The volume per atom of Fe13Co3 (P4/mmm) was to be brought to 11.34 Å³, within 0.02 Å³, by choosing the biaxial strain in the (001) plane. Each run used EAM in LAMMPS. Runs were possible only at -3, -1.5, 0, +1.5 and +3 %.

A first calculation at +3 % returned 11.80 Å³.

The value so far was too high. Since stretching a crystal usually gives it more volume, the next run used 0 %, which gave 11.59 Å³.

The last two results, joined by a straight line, pointed to about -3.6 %. The nearest setting was -3 %, which gave 11.35 Å³.

The tolerance was met at this point, and the search for 11.34 Å³ was complete.